The target is a band gap of 0.557 eV for ScZnAlC2 (P-4m2), within 0.006 eV. The setting to vary is the pressure. Each run uses PBE in GPAW 26.7.0. All structures had been relaxed with PBEsol first. That is a different method from the one used here. The available settings are 0, 4, 8 and 12 GPa, and no others.

First run: 0 GPa. Result: 0.603 eV. The first run sat at an end of the range. Its value was too high. So only the settings on one side are left. We try 4 GPa next and get 0.558 eV. The value lies within the tolerance, so we stop.